Calculations with PBEsol in the unnamed plane-wave code determine at which isotropic strain the volume per atom of Al2CdS4 (I-4) reaches 23.1 Å³ within 0.1 Å³. Runs exist for 0, +0.75, +1.5, +2.25 and +3 % and for no other setting.

We start at 0 %, which gives 22.1 Å³. The current value is too low, and a stretched lattice has more volume per atom. Accordingly, +0.75 % is tried next and yields 22.6 Å³. From a straight line through the last two results, the target lies at about +1.50 %. We run at +1.5 %, the nearest setting available, and obtain 23.1 Å³. This lies within tolerance, so the search stops after three runs.